# Screening crystals that contain silicon by transverse speed of sound

There are 9 candidates, all crystals that contain silicon. The goal is a transverse speed of sound of 5.17 km/s, with a tolerance of 0.10 km/s. Calculations use r2SCAN+D3(BJ) in VASP 6.6.1, one crystal at a time. The table lists the mean nearest-neighbour distance for each candidate. The values come from earlier calculations.

| candidate | mean nearest-neighbour distance (Å) |
|---|---|
| Si4GeSnC2 (I-4) | 2.0711 |
| MgSiAs2 (I-42d) | 2.4117 |
| Si2GeC (I-42d) | 2.0431 |
| Sr2Si (antifluorite) | 3.2861 |
| Ba2Si (antifluorite) | 3.4559 |
| Ca2Si (antifluorite) | 3.0846 |
| Mg2Si (antifluorite) | 2.7229 |
| Si2SnC (I-42d) | 2.1085 |
| SiC (zinc blende) | 1.8797 |

Among crystals that contain silicon, a larger mean nearest-neighbour distance mostly goes with a lower transverse speed of sound. Earlier results show this. The choice of candidate follows it.

First up: Si4GeSnC2, with a calculated transverse speed of sound of 4.63 km/s. The value lies below the target. A candidate with a smaller mean nearest-neighbour distance is needed. SiC, at 1.8797 Å, gives 7.97 km/s. A straight line through the last two results puts the target at a mean nearest-neighbour distance of about 2.0402 Å. Of the remaining candidates, Si2GeC comes nearest, at 2.0431 Å. It gives 5.25 km/s. The result matches 5.17 km/s. This crystal is the answer.